Finding the pressure at which SiSn (wurtzite) reached the lattice parameter a we wanted

The question was at which pressure the lattice parameter a of SiSn (wurtzite) would reach 4.182 Å, within 0.004 Å, and we answered it with PET-MAD-S 1.6+D3(BJ) calculations in UPET 0.3.1. Only the settings 0, 1, 2 and 4 GPa are admissible for the calculations.

Our first try was at 0 GPa, which came out at 4.230 Å. At this point the value was too high. We knew that pressure usually shortens the lattice parameters, so we moved to 2 GPa, which gave 4.185 Å. That fell inside the tolerance, and we were done after two runs.